Calculations with PET-OMat-S in UPET 0.3.1 determine the biaxial strain in its plane at which the film height of NbSnSe4 (single layer) comes to 3.072 Å, within 0.007 Å. The choice of setting is restricted to 0, +1, +2 and +3 %.

A first run at +1 % yields 3.092 Å.

Too high, with no direction known from one run. A second run at +2 % gives 3.057 Å.

Between the neighbouring settings +1 % and +2 %, the results pass the target 3.072 Å without either coming within the tolerance. Setting +2 % comes closest, with 3.057 Å. By linear interpolation the target would be reached at about +1.6 %.